Among 12 crystals of three elements, we look for one whose elastic constant C12 equals 176 GPa to within 9 GPa. The elastic constant C12 is calculated with SevenNet-0 in SevenNet 0.13.0, one candidate after another. Earlier calculations provide the volume per atom for each of the candidates, and we collect these values in the table that follows.

```
candidate  structure  volume per atom (Å³)
Cs3MgBr5      I4/mcm                42.664
Ti4CrN5         R-3m                 9.601
Pd3PtTe4       P-3m1                22.388
RbIF2           R-3m                25.610
SnSiO4           I-4                19.010
Al2NiRh       P4/mmm                12.950
MgInBi        P4/nmm                29.750
FeCo3Ni3         R3m                10.541
MgGeO3           R32                 9.973
ScInO3          R-3c                12.771
V3AlO6            R3                10.266
Fe2PtRu       P4/mmm                13.706
```

Within crystals of three elements, earlier results show that a lower elastic constant C12 is mostly found together with a larger volume per atom, and we let this guide the choice. For the first candidate, Ti4CrN5, the elastic constant C12 comes to 211 GPa. This is too high, so a crystal with a larger volume per atom is chosen next: Al2NiRh, with a volume per atom of 12.950 Å³. It gives 172 GPa. Since this is within the tolerance of the target, this crystal is the one we were looking for.